### Which of the point defects in crystals that contain indium has the maximum gap near the Fermi level we are after

To find which of 10 point defects in crystals that contain indium reaches a maximum gap near the Fermi level of 1.022 eV (within 0.090 eV), I calculated candidates one after the other using HSE06 in the unnamed code. Here is the distance to the site's neighbours for each candidate, taken from earlier calculations:

| candidate | crystal structure | defect | mean distance to neighbours (Å) |
|---|---|---|---|
| InP | wurtzite | Nb-doped, cell of 36 atoms | 2.487 |
| In2Ag2Se3S | C2 | Zn-doped, cell of 32 atoms | 2.446 |
| InCuTe2 | I-42d | Zn-doped, cell of 32 atoms | 2.682 |
| In2Ge2O7 | C2/m | 10% Si | 1.633 |
| In2Si2O7 | C2/m | Fe-doped, cell of 44 atoms | 1.793 |
| Ga2In5As5P2 | R3m | Ge-doped, cell of 42 atoms | 2.551 |
| InAg2BSe4 | I-4 | Tl-doped, cell of 32 atoms | 2.675 |
| InCdAgSe3 | Cm | Na-doped, cell of 36 atoms | 2.776 |
| Na3InP2O8 | C2/m | Ge-doped, cell of 56 atoms | 1.746 |
| InAgSe2O8 | C2/m | F-doped, cell of 48 atoms | 1.938 |

For point defects in crystals that contain indium, previous results suggest that the distance to the site's neighbours and the maximum gap near the Fermi level mostly move in opposite directions. Candidates with a larger distance to the site's neighbours should therefore have a smaller maximum gap near the Fermi level, and I chose on that basis.

1. I started with Ge-doped Ga2In5As5P2, which gave 0.360 eV.
2. That is too low, so the next candidate needed a smaller distance to the site's neighbours: Nb-doped InP, with 2.487 Å. It gave 0.982 eV.

Since this is within the tolerance, this crystal is the answer, found after two runs.